**A target electron affinity among films that contain lanthanum**

Which of 10 films that contain lanthanum has an electron affinity of 1.596 eV, within 0.090 eV? The electron affinity is calculated with PBE in the unnamed code, one candidate at a time. Earlier calculations already give the band gap of each candidate. The table below lists them.

```
candidate,crystal structure,film,band gap (eV)
LaAgO2(11-20),P6_3/mmc,9.6 Å,2.33
LaGaO3(11-20),R-3c,5.6 Å,2.86
NaLaO2(110),I4_1/amd,10.2 Å,1.88
La4S3N2(100),Pnnm,10.2 Å,1.08
LaHS(100),P4/nmm,12.2 Å,0.78
LaClO(100),P4/nmm,8.3 Å,4.21
LaCuO2(10-10),R-3m,6.7 Å,0.20
Na5La3Dy2O10(110),–,"8 Å, Dy at the surface",0.42
La2AlFeO6(11-20),R-3,5.5 Å,0.44
La4Se3N2(100),Pnnm,7.2 Å,1.39
```

Past calculations on films that contain lanthanum point to a trend. A larger band gap mostly comes with a smaller electron affinity. This guides the choice of candidates.

1. The first candidate is LaHS(100). Its electron affinity comes out at 3.027 eV.
2. This is above the target. A candidate with a larger band gap should help, and LaGaO3(11-20) has one, at 2.86 eV. Its result is 2.923 eV.
3. That is too high, so the next candidate should have a larger band gap. The choice is LaClO(100), whose band gap is 4.21 eV. It gives 1.652 eV.

This crystal is the one the search was looking for.